Task: find the pressure that gives PbTe (rock salt) a mean nearest-neighbour distance of 3.176 Å, within 0.002 Å. The answer comes from LDA calculations done in SIESTA 5.4.2. A run can be set up at 0, 0.5, 1 and 1.5 GPa, but not at any other setting.

A first run at 0 GPa gives 3.205 Å. So far the result is too high. It is known that pressure usually brings the atoms closer together. This points to 1 GPa as the next setting, which gives 3.184 Å. A straight line through the last two points crosses the target at about 1.38 GPa. Of the available settings, 1.5 GPa is nearest. It gives 3.175 Å. That meets the target within the tolerance, so the search finishes with three runs.